### Finding the biaxial strain in the (0001) plane that gives Si3Ge3N8 (P-6) a set volume per atom

At which biaxial strain in the (0001) plane does Si3Ge3N8 (P-6) reach a volume per atom of 11.655 Å³, within 0.040 Å³? PET-OMAD-S calculations in UPET answer this. Only the settings -1.5, 0, +1.5 and +3 % are available for runs.

The first run, at 0 %, gives 11.380 Å³.

Value too low. Since stretching a crystal usually gives it more volume, next: +1.5 %, giving 11.647 Å³. This matches 11.655 Å³ within the tolerance. The search ends after two runs.